### Screening crystals that contain silicon for a target minimum direct gap

Among 12 crystals that contain silicon, which one has a minimum direct gap of 5.795 eV, to within 0.200 eV? Candidates are calculated one after the other with PBEsol in ABINIT. The crystal structures used in these calculations had previously been relaxed with PBE. For all candidates, the mean atomic mass is available in advance. The values are as follows.

```
candidate           mean atomic mass (u)
SiO2 (I4_1/amd)                     20.0
NiSi3P4 (I-42m)                     33.4
Li4SiCO6 (C2)                       13.7
MgSiO3 (R-3)                        20.1
In2SiGeO7 (Cm)                      40.2
Mg2SiO4 (spinel)                    20.1
Si3N4 (I-43d)                       20.0
SiGe (zinc blende)                  50.4
TiSiO4 (Cmmm)                       23.3
HfSiSnO6 (P2)                       46.8
SiGeO4 (P2_1/c)                     27.5
SiGe (wurtzite)                     50.4
```

The selection of candidates is guided by earlier results for crystals that contain silicon, in which a higher mean atomic mass mostly goes with a smaller minimum direct gap. SiGe (zinc blende) is taken as the first candidate. The calculated minimum direct gap is 1.224 eV. The value lies below the target. The search therefore moves to MgSiO3, whose mean atomic mass of 20.1 u is lower, and obtains 5.735 eV. With this result the search is complete after two runs. The crystal matches 5.795 eV within the tolerance.